Using VASP with PBEsol, several runs were made to find the strain along [100] under uniaxial stress at which In2SiGeO7 (Cm) has a minimum direct gap of 2.410 eV, allowing a difference of 0.007 eV. Calculations can only be carried out at the following settings: -1.5, -0.75, 0, +0.75 and +1.5 %.

A first run is made at 0 %, and it gives 2.472 eV. The value is above the target. Since a single run does not show the direction, a second run at -1.5 % is needed, and it gives 2.551 eV. From the last two runs, a straight line would reach the target near +1.18 %. Since the nearest available setting is +1.5 %, the next run uses it and gives 2.407 eV. This result is close enough to the target of 2.410 eV, and the search stops after three runs.

The following table gathers every run from this section, listed in the order they were made.

\begin{tabular}{lr}
\hline
strain (\%) & minimum direct gap (eV) \\
\hline
0 & 2.472 \\
-1.5 & 2.551 \\
1.5 & 2.407 \\
\hline
\end{tabular}